### Selecting a crystal with a prescribed band gap from crystals of space group Cm that contain sulfur

This section searches 14 crystals of space group Cm that contain sulfur for a band gap of 0.42 eV, with a tolerance of 0.09 eV. Each candidate is calculated in turn with LAK using VASP 6.6.1. The geometries had been optimized with r2SCAN prior to the calculations reported here. The following table gives the known mean atomic mass of every candidate.

```
candidate     mean atomic mass (u)
MgCd4HgS6                     72.2
K2Na2H4SeS3                   25.3
Hg5PbSe3S3                   128.6
Cd5PbSe3S3                    91.9
GeBi2Te2S2                   115.7
Zn5PbSe3S3                    72.3
Zn2CdHgS4                     71.5
MgCd4HgSe4S2                  87.9
BiSbTe2S                     123.6
Mg5PbSe3S3                    55.2
Cd6TeSeS4                     84.1
Al2Se2S                       48.8
Bi2Sb2Te4SeS                 128.3
Mg6Te4SeS                     63.9
```

For crystals of space group Cm that contain sulfur, earlier results indicate that the mean atomic mass and the band gap mostly move in opposite directions: a higher mean atomic mass tends to accompany a smaller value of band gap. The choice of candidates follows this. The calculation for Zn2CdHgS4, taken first, yields 1.63 eV. This result is too high, so the next candidate has a higher mean atomic mass: BiSbTe2S, with 123.6 u. It gives 0.86 eV. The result lies above the target. The search therefore moves to Hg5PbSe3S3, whose mean atomic mass is higher at 128.6 u, and obtains 0.34 eV. This is the crystal that was looked for, and the search ends.